Target for this series: a band gap of 4.211 eV for HfGe2SnO8 (I-4), within 0.008 eV, by adjusting the strain along [001] under uniaxial stress. Calculations are done with HSE06@PBE in GPAW 26.7.0. Structural relaxation was carried out separately, with PBEsol, before the present calculations. The accessible settings are limited to -1.6, -0.8, 0, +0.8 and +1.6 %, and the answer is therefore confined to these values.

A first calculation was made at -1.6 %. It gave 4.284 eV. Because the first run was made at the extreme setting and its result was too high, the search can proceed in one direction only. The run at 0 % followed and gave 4.208 eV. This result falls within the accepted tolerance around the target of 4.211 eV. No further setting was tested. Exactly 4.211 eV would correspond to approximately -0.063 %, by interpolation between the runs.